Finding the pressure at which Cd2SnTeSe2 (P3m1) reaches a given change in volume per atom

We wish to determine the pressure for which Cd2SnTeSe2 (P3m1) has a change in volume per atom of −8.8 %, allowing a tolerance of 0.3 %. Each trial is a calculation with SevenNet-0, carried out in SevenNet. Only the settings 1.5, 3, 4.5 and 6 GPa may be used for runs. Intermediate values are not accessible.

Starting at 3 GPa, we obtain −4.9 %. This value is too high. One run alone cannot show which way to go, so we next calculate at 6 GPa, with the result −8.8 %. The result is within the tolerance, so the target of −8.8 % is met and no further runs are needed.